# Crystals that contain aluminium screened for density

The question is which of 13 crystals that contain aluminium has a density of 5.183 g/cm³, within 0.200 g/cm³. I calculated the density for one candidate at a time, with r2SCAN+rVV10 in the unnamed plane-wave code. The candidates and their known mean atomic mass:

```
candidate,mean atomic mass (u)
MgHfAl2O6 (R32),35.3
AlRu5 (P-6m2),88.7
AlGa4Co5 (P4/mmm),60.1
Al2Cu (P2_1/m),39.2
Al3As2P (Imm2),43.6
Al4CoIr2 (R-3m),78.8
Al4CoNi (P4/mmm),37.6
Al3NiCuRu (Amm2),50.7
Sc3AlInN5 (R3m),34.7
YAl2N3 (P-3m1),30.8
AlInBiAs (R3m),106.4
Al5Fe3 (P4/mmm),37.8
AlGa6N7 (C2/m),38.8
```

The choice was guided by earlier results for crystals that contain aluminium. In those, a higher mean atomic mass mostly came with a higher density. The first candidate is Al3NiCuRu. Its density comes out as 6.509 g/cm³. Too high, so I picked MgHfAl2O6, whose mean atomic mass is lower at 35.3 u. Its result is 6.304 g/cm³. The value is too high. Next came YAl2N3, with a lower mean atomic mass of 30.8 u. That gives 4.975 g/cm³. The value is too low. Next came Sc3AlInN5, with a higher mean atomic mass of 34.7 u. That gives 5.259 g/cm³. That matches the target of 5.183 g/cm³. The search ends with this crystal, after four runs.